This section finds the strain along the line at right angles to a shortest lattice vector under uniaxial stress at which Sb2TeSe2 (single layer) has an electron affinity of 4.698 eV, within 0.008 eV. The runs use r2SCAN+D4 in VASP 6.6.1. The crystal structures had been relaxed with r2SCAN before these calculations. Runs are available only at 0, +0.75, +1.5 and +2.25 %.

Starting at 0 %, the value is 4.659 eV. The opening run used the extreme setting at one end. Its result was too low. So the search moves inward to +1.5 %. This gives 4.754 eV. A linear estimate from the last two runs puts the target near +0.62 %. The closest available setting is +0.75 %, which gives 4.702 eV. That is within the tolerance, so no further run is needed.

Every run described so far appears in the table below, in the order in which it was done.

| strain (%) | electron affinity (eV) |
|---|---|
| 0 | 4.659 |
| 1.5 | 4.754 |
| 0.75 | 4.702 |